Sought: a crystal among 14 crystals of three elements with a density of 3.81 g/cm³, to within 0.30 g/cm³. Calculations use PBEsol in VASP 6.6.1, one candidate after another. Each candidate comes with a known mean atomic mass:

| candidate | structure | mean atomic mass (u) |
|---|---|---|
| Ba2IrO4 | I4/mmm | 75.84 |
| Zn5Ru4Sn7 | P1 | 97.63 |
| LuAsF6 | R-3 | 45.48 |
| NaHF2 | R-3m | 15.50 |
| Mg2BeS3 | R-3m | 25.63 |
| ScTaN | P-3m1 | 79.97 |
| SbAsH6 | R-3m | 25.34 |
| K2LiBr3 | P-3m1 | 54.14 |
| GeSb2Te4 | I422 | 118.08 |
| PbTeI6 | P1 | 137.03 |
| BiAs3P4 | P-43m | 69.71 |
| CaSiH6 | R-3m | 9.28 |
| LaNi2As2 | I4/mmm | 81.23 |
| NaNbSe3 | cubic perovskite | 70.56 |

Earlier results for crystals of three elements show that those with a higher mean atomic mass mostly have a higher density, and this guides the choice. First up is K2LiBr3, with a result of 3.04 g/cm³. That lies below the target. Choosing a higher mean atomic mass leads to NaNbSe3, at 70.56 u, which gives 4.62 g/cm³. By a straight line through the last two results, the target lies at a mean atomic mass of roughly 62.14 u. Next is BiAs3P4 (69.71 u), with a result of 3.88 g/cm³. This crystal meets the target within the tolerance, which ends the search.